**Reaching a wanted net spin moment per atom in TiTaCo6 (P4/mmm): a scan of the biaxial strain in the (100) plane**

Using LDA in VASP, we search for the biaxial strain in the (100) plane that gives TiTaCo6 (P4/mmm) a net spin moment per atom of 0.15 μB, within 0.02 μB. The crystal structures had been relaxed with PBE before these calculations. At settings other than 0, +1.5, +3 and +4.5 %, no runs could be done.

At 0 %, the first calculation gives 0.00 μB. With the first run at the limit of the range and its value too low, only the settings on the far side were left to try. +3 % came next and gave 0.14 μB. This meets the target within the tolerance, which ended the search.